Search over strain along [010] under uniaxial stress for a target density in ZrTiSe4 (P2/m)

This search looks for the strain along [010] under uniaxial stress that brings the density of ZrTiSe4 (P2/m) to 5.471 g/cm³ within 0.005 g/cm³. All runs use vdW-DF3-opt2 in Quantum ESPRESSO 7.5. Only the settings -3, -2, -1 and 0 % were available for the runs.

At 0 %, the first run yields 5.438 g/cm³.

With the value too low, the choice of the next setting follows from the fact that stretching a crystal usually lowers its density. It is −1 %, with a result of 5.470 g/cm³. With this value inside the tolerance, the search stops after two runs.